Tuning the band gap of Pb2SeS (R-3m) by biaxial strain in the (0001) plane

The biaxial strain in the (0001) plane required for Pb2SeS (R-3m) to have a band gap of 0.42 eV, within a tolerance of 0.02 eV, is found through a series of revPBE calculations in Quantum ESPRESSO. A relaxation with PBE preceded these calculations and supplied the crystal structures. Runs can be carried out at 0, +1.5, +3 and +4.5 %, and at no other setting.

The first run, at 0 %, gives 0.53 eV. The value from the first run, made at the end of the available range, is too high. The search accordingly moves to the settings that remain on one side, beginning with +3 %, which gives 0.31 eV. Following a straight line through the two latest results leads to about +1.5 %. The nearest setting, +1.5 %, produces 0.43 eV. This meets the target: at +1.5 %, the value is 0.43 eV. The search took three runs.